Elastic constant C12 across crystals that contain strontium: locating a wanted value

We look for a crystal among 8 crystals that contain strontium with an elastic constant C12 of 38.79 GPa, to within 1.00 GPa. Each candidate is calculated separately, using r2SCAN+D3(BJ) in VASP. For each candidate, the volume per atom is already available from earlier calculations. The values are as follows.

```
candidate         structure  volume per atom (Å³)
SrTe              rock salt                 37.06
SrO               rock salt                 17.07
SrS               rock salt                 27.19
SrSnO3     cubic perovskite                 13.31
Sr2Si          antifluorite                 36.42
SrH2               fluorite                 16.51
SrSe              rock salt                 30.37
SrTl2O2                R-3m                 20.67
```

The search is guided by a trend seen in earlier results for crystals that contain strontium. Those with a larger volume per atom mostly have a lower elastic constant C12.

1. We start with SrS, which gives 18.07 GPa.
2. Since the value is too low, we pick SrTl2O2, whose volume per atom is smaller at 20.67 Å³. The calculation gives 39.10 GPa.

Its result is within the tolerance, so the search stops here with this crystal as the answer.